This search finds the biaxial strain in the (0001) plane that gives WMo3Te5Se3 (P3m1) a strain normal to the plane of −0.733 %, within 0.200 %. Each run is a rev-vdW-DF2 calculation in VASP. No setting other than -3, -1.5, +1.5 and +3 % can be run.

A first calculation at −1.5 % returns 0.741 %.

The current value is too high, and a crystal that is stretched in a plane usually gets thinner across it. This points to +3 % as the next setting. It gives −1.538 %.

Drawing a straight line through the last two points puts the target near +1.4 %. At +1.5 %, the nearest available setting, the value is −0.736 %.

That result meets the target of −0.733 % within the tolerance. The search stops after three runs.